### Searching among crystals that contain oxygen for a particular exciton binding energy

The task: find among 10 crystals that contain oxygen one whose exciton binding energy is 0.38 eV, within 0.04 eV. I worked through the candidates one at a time with HSE06+BSE in VASP. All structures were first relaxed with PBEsol, and the calculations start from those.

The table below lists the refractive index at 589 nm with excitons for every candidate, taken from earlier calculations.

```
candidate         refractive index at 589 nm, with excitons
Mg2GeO4 (I-42d)                                         1.7
SiO2 (rutile)                                           1.8
SiO2 (P3_221)                                           1.6
LiTaO3 (R3c)                                            2.2
ZrHfO4 (P2_1/m)                                         1.9
HfSnO4 (P2_1/m)                                         1.8
KTaO3 (R-3)                                             1.9
BaSrTi2O6 (Imm2)                                        2.5
BaTiO3 (Amm2)                                           2.5
SiO2 (I-42d)                                            1.5
```

To pick the next candidate, I leaned on a pattern seen in earlier results for crystals that contain oxygen: where the refractive index at 589 nm with excitons is higher, the exciton binding energy is mostly smaller.

First up is SiO2 (P3_221), with an exciton binding energy of 1.32 eV. The result is above the target, so I picked LiTaO3, whose refractive index at 589 nm with excitons is higher at 2.2. It gives 0.68 eV. Since the value is too high, I chose BaSrTi2O6, with a refractive index at 589 nm with excitons of 2.5, which is higher. The result is 0.38 eV. With this, the search is over: this crystal is the one I was after.